# Screening crystals that contain nitrogen by minimum direct gap

Which of 10 crystals that contain nitrogen has a minimum direct gap of 4.22 eV, within 0.10 eV? The minimum direct gap is calculated with PBEsol+D3(BJ) in GPAW 26.7.0 for one candidate at a time. The crystal structures had been relaxed with PBEsol before these calculations. For every candidate the mean atomic mass is already known, as listed below.

\begin{tabular}{lrr}
\hline
candidate & structure & mean atomic mass (u) \\
\hline
SiC2N4 & Pn-3m & 15 \\
GaInN2 & R-3m & 53 \\
Si2GeN4 & Imma & 26 \\
NaNO2 & Imm2 & 17 \\
AlGa2N3 & P3m1 & 35 \\
AlBN2 & P3m1 & 16 \\
GaInN2 & R3m & 53 \\
Ge2N2O & Imm2 & 38 \\
ZnSiN2 & R3m & 30 \\
AgNO2 & Imm2 & 38 \\
\hline
\end{tabular}

Since earlier results for crystals that contain nitrogen show a higher mean atomic mass mostly going with a smaller minimum direct gap, the candidates are chosen accordingly.

The search starts with Si2GeN4, which gives 1.85 eV. With the result below the target, SiC2N4 is chosen for its lower mean atomic mass of 15 u. It gives 4.22 eV. Since this is within the tolerance of the target value, this crystal is the one that was looked for, found after two runs.